Which of these 8 crystals of space group I-4m2 has a mean nearest-neighbour distance of 2.1971 Å, give or take 0.0300 Å? We go through them one by one, computing the mean nearest-neighbour distance with PBE in VASP 6.6.1. Each candidate's mean atomic mass is already available, as listed here:

<table>
<tr><th>candidate</th><th>mean atomic mass (u)</th></tr>
<tr><td>BaNiCuSb2</td><td>100.6</td></tr>
<tr><td>Sc2GeTe4</td><td>96.1</td></tr>
<tr><td>Y2GaInN4</td><td>52.3</td></tr>
<tr><td>MnAuSb</td><td>124.6</td></tr>
<tr><td>Li2ScInO4</td><td>29.7</td></tr>
<tr><td>Hg5TeS4</td><td>125.9</td></tr>
<tr><td>Al3Sb2As</td><td>66.6</td></tr>
<tr><td>GaIn</td><td>92.3</td></tr>
</table>

What guides the choice is a trend in earlier results for crystals of space group I-4m2: where the mean atomic mass is higher, the mean nearest-neighbour distance is mostly larger too.

Beginning with MnAuSb, we get a mean nearest-neighbour distance of 2.7873 Å. The value lies above the target. A crystal with a lower mean atomic mass should help, so Y2GaInN4 (52.3 u) is next, giving 2.1930 Å. With that result, close to 2.1971 Å, this crystal is the one the search was looking for.